This search looked for the number of layers at which CdCl2 (R-3m) had an electron affinity of 4.245 eV, within 0.020 eV. All runs used PBE+D3(BJ) in VASP 6.6.1. Runs could be carried out only at 1, 2, 3 and 5 layers.

A first run was made at 3 layers. It gave 4.312 eV.

Because the value was too high and one run could not tell the direction, the next run was placed at 2 layers. It gave 4.232 eV. That result was close enough to 4.245 eV, so the search stopped after two runs.